This entry searches 10 crystals that contain bismuth for a Debye temperature of 176.53 K, allowing a deviation of 6.00 K. Each candidate is calculated separately with MACE-MPA-0 in MACE 0.3.16.

Previous calculations have established the mean nearest-neighbour distance of all candidates. The values are collected in the table that follows.

```
candidate     structure  mean nearest-neighbour distance (Å)
DyPtBi     half-Heusler                               2.9103
LiAgBi2O6           R32                               2.1081
ScRuBi2O6            R3                               2.1288
CdBi2O6          Pmn2_1                               2.1581
GaInBi2            P3m1                               2.8193
Gd4BiSbO4          Pmmn                               2.5180
Ca4BiAs            I4mm                               3.1369
InBiC3N6            R3c                               1.4322
ZnSiBiSb     I2_12_12_1                               2.6559
LiCuBi2O6           R32                               1.9497
```

Within crystals that contain bismuth, earlier calculations show that a lower Debye temperature mostly accompanies a larger mean nearest-neighbour distance. Candidates are chosen with this in mind. The search begins with LiCuBi2O6. Its Debye temperature is calculated to be 300.79 K. The value lies above the target. The search therefore turns to GaInBi2, whose mean nearest-neighbour distance of 2.8193 Å is larger, and obtains 130.74 K. Drawing a straight line through the last two points, one expects the target at a mean nearest-neighbour distance of roughly 2.5851 Å. Gd4BiSbO4, with 2.5180 Å, lies nearest to this and yields 241.65 K. A straight line through the preceding two results points to a mean nearest-neighbour distance of about 2.6949 Å. The candidate nearest this value is ZnSiBiSb (2.6559 Å), for which 172.52 K is obtained. This value agrees with the target of 176.53 K within the tolerance, so this crystal is the one sought.